For In2CdGeO6 (P-6m2), I'm looking for the pressure that gives a mean nearest-neighbour distance of 1.967 Å ± 0.002 Å, using PET-OMat-S in UPET 0.3.1. For this check, the available settings are 0, 4, 8 and 16 GPa, so the answer has to come from one of those.

Starting at 0 GPa gives 2.014 Å. The value so far is too high. Since pressure usually brings the atoms closer together, the next run goes to 4 GPa, which gives 2.000 Å. Drawing a straight line through the last two results puts the target near 13.4 GPa. I ran the nearest setting, 16 GPa, and got 1.966 Å. Close enough to the target of 1.967 Å. Done after three runs.